For V3O5 (C2/c), the pressure is sought that yields a density of 4.95 g/cm³, with a tolerance of 0.01 g/cm³. Answers are obtained from PBEsol calculations carried out with the unnamed code. Runs could be performed exclusively at 0, 0.3, 0.7, 1.5, 3 and 5 GPa, and no intermediate settings were considered.

At 0 GPa, the first result is 4.87 g/cm³. The value obtained so far is too low. Since pressure raises the density, the next run used 0.7 GPa, which gave 4.89 g/cm³.

A linear estimate based on the last two runs places the target near 2.80 GPa. The closest available setting is 3 GPa, which yields 4.95 g/cm³. The result agrees with the target of 4.95 g/cm³ within the tolerance, which concludes the search.